## Locating a target formation energy within crystals of space group Cm

Using VASP and r2SCAN, the formation energy is calculated for candidates from a set of 15 crystals of space group Cm, one at a time, until a value within 0.08 eV/atom of -1.18 eV/atom is found. For each candidate, the mean nearest-neighbour distance from earlier calculations is as follows.

```
candidate    mean nearest-neighbour distance (Å)
Al3GaIn2As6                                 2.48
AlGa4Sb2As3                                 2.50
In5Ag4Au3                                   2.80
Ta2Nb2CN3                                   2.16
Y2AlGa3N6                                   1.98
HfSi5Ge6                                    2.41
FeRuBi2O6                                   2.02
TaNbW2S2O6                                  2.05
Sc3AlIn2N6                                  2.19
AlGa2Sb3                                    2.66
MgZnSiO4                                    1.73
GeSn6C                                      2.45
MgCd5S6                                     2.50
TaNb3Bi2As2                                 2.68
Ti2CN                                       2.13
```

Earlier results for crystals of space group Cm show that those with a larger mean nearest-neighbour distance mostly have a higher formation energy. This guides the choice of candidates.

1. Candidate 1: Al3GaIn2As6. Calculated formation energy: -0.50 eV/atom.
2. Since the value exceeds the target, the search moves to a smaller mean nearest-neighbour distance. Sc3AlIn2N6, at 2.19 Å, gives -1.25 eV/atom.

This crystal is the one sought, and the search ends.